Sought: the strain along [001] under uniaxial stress at which AlAs (zinc blende) has a Poisson's ratio of 0.2645, within 0.0005. Calculated with PBEsol in Quantum ESPRESSO. The settings open to calculation are 0, +1.5, +3 and +4.5 %, and no others.

A first run at 0 % yields 0.2685.

Because the first run, at the end of the range, already came out too high, the search moves to the remaining side and continues with +3 %: 0.2614.

The last two runs, joined by a straight line, put the target at about +1.7 %. The run at +1.5 %, nearest available, gives 0.2648.

This meets the target within the tolerance. The search ends after three runs.